**The ionisation energy across films with (100) faces and the search for a match**

We searched 9 films with (100) faces for an ionisation energy of 5.370 eV (within 0.070 eV). The ionisation energy of each candidate was computed in turn with PBE in GPAW.

Each candidate's band gap is already available from earlier calculations, and we list these values here.

| candidate | crystal structure | film | band gap (eV) |
|---|---|---|---|
| SiGe5(100) | Imm2 | 6.1 Å, H-capped | 1.273 |
| ZnCd2Se3(100) | I-4m2 | 6.4 Å | 1.481 |
| TiWO5(100) | Pmn2_1 | 5.7 Å | 1.859 |
| GeTe(100) | Pnma | 18.0 Å | 0.636 |
| Si3C(100) | Fmm2 | 10.2 Å | 0.537 |
| Na3PSe4(100) | P-42_1c | 14.7 Å | 1.365 |
| MgBe2Pb2S5(100) | C2/m | 6.4 Å | 0.743 |
| Sr2ZrTiO6(100) | I4/m | 11.4 Å | 2.970 |
| CaHfTeO2(100) | I4mm | 7.6 Å | 1.099 |

Earlier results for films with (100) faces show that those with a larger band gap mostly have a higher ionisation energy, and we use this to guide the choice among them.

1. The search starts with GeTe(100), which gives 4.309 eV.
2. The value lies below the target, so we move to Na3PSe4(100), whose larger band gap of 1.365 eV should help. It gives 5.386 eV.

This is within the tolerance of the target value, so this crystal is the one we were looking for, found after two runs.